This section determines the share of P replaced by Sb for which BP (zinc blende) attains a volume per atom of 16.271 Å³, to within 0.300 Å³, using PBEsol calculations in VASP 6.6.1. For this question, the available settings are 0, 25, 50, 75 and 100 %. Runs at any setting in between cannot be made.

Starting at 50 %, the calculation returns 14.487 Å³. With the value below the target and only one run available, it is not clear in which direction to proceed, so the setting is tried at 100 % as well. This gives 17.920 Å³. A straight line through the last two results reaches the target at about 76 %. The nearest available setting is 75 %, which gives 16.121 Å³. The result of 16.121 Å³ at 75 % is within the tolerance, and 75 % is taken as the answer. In all, three runs were needed.